Target: an ionisation energy of 9.16 eV, within 0.20 eV. Candidates: 12 films that contain tin. Method: HSE06 in VASP 6.6.1, one candidate per run. All calculations used geometries relaxed beforehand with PBE. Values of band gap for each candidate, from earlier calculations, are listed below.

| candidate | crystal structure | film | band gap (eV) |
|---|---|---|---|
| TiSnO4(110) | I4_1md | 9.5 Å | 3.9 |
| MgSnAs2(110) | I-42d | 8.7 Å | 1.5 |
| GeSnN2(010) | Ima2 | 7.8 Å | 2.0 |
| SnPbSe2(100) | P4/nmm | 4.3 Å | 1.9 |
| SiGeSn2(11-20) | R3m | 8.7 Å, H-capped | 1.5 |
| SnPb2Te2Se(10-10) | P-3m1 | 7.8 Å | 1.1 |
| Sn3N4(0001) | P6_3/m | 3.5 Å | 2.2 |
| SnO2(100) | Pbcn | 7.2 Å | 2.5 |
| V2Sn3O10(001) | – | 8 Å, V at the surface | 3.2 |
| Rb2SnF6(10-10) | P-3m1 | 10.7 Å | 7.6 |
| GeSn2Te2Se(11-20) | P3m1 | 8.7 Å | 1.1 |
| Si4GeSn(010) | Imm2 | 4.0 Å, H-capped | 2.3 |

In earlier results for films that contain tin, band gap and ionisation energy mostly increase together. Candidates are chosen accordingly. Starting with MgSnAs2(110), the result is 5.59 eV. Too low. Moving to a larger band gap, the next run is TiSnO4(110) (band gap 3.9 eV), with a result of 8.93 eV. Since the value is below the target, Rb2SnF6(10-10) is chosen next for its larger band gap of 7.6 eV. It yields 9.14 eV. This crystal is the one sought, and the search ends.